**Finding the strain along [0001] under uniaxial stress that gives YCo3 (R-3m) the volume per atom we want**

Our goal here is a volume per atom of 14.713 Å³ for YCo3 (R-3m), within 0.006 Å³. We vary the strain along [0001] under uniaxial stress and calculate each setting with MACE-MPA-0 in MACE 0.3.16. The runs are limited to 0, +0.8, +1.6 and +2.4 %, and nothing in between.

At 0 %, our first calculation gives 14.640 Å³. Right now we are too low. Here the physics helps: stretching a crystal usually gives it more volume. That points us to +0.8 %, which gives 14.677 Å³.

The linear estimate from the last two runs puts the target at about +1.58 %. So we go to +1.6 %, the nearest setting we have, which gives 14.715 Å³. The run at +1.6 % gives 14.715 Å³, and that meets the target.

Here are all the runs we just went through, in the order we made them.

```
strain (%),volume per atom (Å³)
0,14.640
0.8,14.677
1.6,14.715
```